Among 10 crystals that contain aluminium, the aim is to find one with a mean nearest-neighbour distance of 2.0907 Å, within 0.0100 Å. The mean nearest-neighbour distance is calculated with MACE-MPA-0 in MACE, one candidate at a time. The candidates and their known mean atomic masses are listed below.

| candidate | structure | mean atomic mass (u) |
|---|---|---|
| Al4Ni5Cu | P4/mmm | 46.49 |
| AlCo2Ag | P-6m2 | 63.18 |
| Al3GaSb4 | I2_12_12_1 | 79.71 |
| AlGa2In2Sb5 | Cm | 100.49 |
| Al2In4Sb5N | P3m1 | 94.67 |
| CrAl2FeCo4 | R-3m | 49.69 |
| Y3AlN4 | P-43m | 43.72 |
| TaAlAgIr | F-43m | 127.01 |
| Al2CoPt3 | P4mm | 116.36 |
| Ti2TaAl3Co6 | Pmm2 | 59.27 |

Among crystals that contain aluminium, the mean atomic mass and the mean nearest-neighbour distance mostly rise together, according to earlier results. The search uses this relation.

AlCo2Ag is calculated first. The result is 2.5295 Å. Since the result is too high, a candidate with a lower mean atomic mass is chosen. Y3AlN4 has a mean atomic mass of 43.72 u and gives 2.0966 Å. With this result the sought crystal is found. The search is complete.